I ask at which share of In replaced by Al the shear modulus of InAs (zinc blende) reaches 39.77 GPa, within 0.70 GPa, and answer it with PBEsol calculations in Quantum ESPRESSO 7.5. The available settings are limited to 0, 25, 50, 75 and 100 %. No other settings can be run.

The run at 75 % comes first and gives 35.55 GPa.

This lies too low, but from one point I cannot tell which way the setting should move. A second run at 25 % gives 29.22 GPa.

Since the last step led away from the target, the next run is at 100 %, on the other side. It gives 39.61 GPa.

With this value inside the tolerance, the search is complete after three runs.

Below, in order of execution, are all the runs covered in this entry.

| share replaced (%) | shear modulus (GPa) |
|---|---|
| 75 | 35.55 |
| 25 | 29.22 |
| 100 | 39.61 |